We search 10 crystals that contain hafnium for an effective electron mass of 0.46 mₑ, allowing 0.01 mₑ. The effective electron mass of each candidate is computed separately with PBE in VASP.

Earlier calculations give the band gap of each candidate:

| candidate | band gap (eV) |
|---|---|
| Sr2ZrHfO6 (P4/mmm) | 3.431 |
| HfGe3O8 (C2/m) | 1.684 |
| Lu4HfSe4O4 (C2/m) | 0.915 |
| HfSi5N8 (I-4) | 3.358 |
| HfGeO3 (Amm2) | 2.524 |
| Ba4ZrHf3S2O10 (P4mm) | 2.306 |
| HfSi3Pb2N8 (Pm) | 0.454 |
| HfGeN2O (Cc) | 3.340 |
| HfSnO4 (P-3m1) | 2.140 |
| HfAl2GeO6 (P4/mmm) | 2.038 |

Earlier results for crystals that contain hafnium show that those with a larger band gap mostly have a larger effective electron mass. This guides the choice of candidates.

1. We begin with Sr2ZrHfO6, which gives 0.52 mₑ.
2. Too high. The next choice is HfGeN2O, whose band gap of 3.340 eV is smaller, and its result is 0.68 mₑ.
3. The result for HfGeN2O moved away from the target, against the rule of thumb, so the band gap is not all that counts. The search continues. Since the value is above the target, we turn to HfGe3O8, with a smaller band gap of 1.684 eV. It returns 0.27 mₑ.
4. The straight line through the last two results reaches the target at a band gap of about 2.451 eV. Next is HfGeO3, whose band gap of 2.524 eV is nearest, and the result is 0.57 mₑ.
5. Linear estimate from the last two results: a band gap of about 2.216 eV. The nearest remaining candidate, HfSnO4 at 2.140 eV, gives 0.46 mₑ.

The result is close enough to 0.46 mₑ, and this crystal completes the search.